## Which value of the pressure gives TiTa5Ru6 (P2/m) the required lattice parameter a

Let us find the pressure at which TiTa5Ru6 (P2/m) reaches a lattice parameter a of 5.3424 Å, to within 0.0040 Å. We try settings one at a time, calculating each with UPET at the PET-OMAD-S level. Only the settings 0, 3, 6 and 12 GPa are open to us, so we work with these.

Run one is at 12 GPa and yields 5.3072 Å. The value so far is too low. Since pressure usually shortens the lattice parameters, the next setting should be 6 GPa. It gives 5.3426 Å. That is close enough to the target of 5.3424 Å, and we can stop. To hit 5.3424 Å exactly, interpolation between the runs suggests a setting of about 6.03 GPa.